**Which pressure gives KCl (rock salt) the elastic constant C12 we want**

At what pressure does the elastic constant C12 of KCl (rock salt) come to 8.60 GPa (within 0.50 GPa)? To find out, we ran PET-OMAD-S calculations in UPET 0.3.1. The available settings are 0, 2, 4 and 8 GPa, and no others can be run.

At 0 GPa, the first calculation gives 6.20 GPa. With the first run at one end of the range and its value too low, the remaining choices all lie on one side. Running 4 GPa gives 11.03 GPa. A linear estimate based on the last two runs lands at about 2.0 GPa. The run at the nearest setting, 2 GPa, gives 8.89 GPa. This falls inside the tolerance, so the search is finished.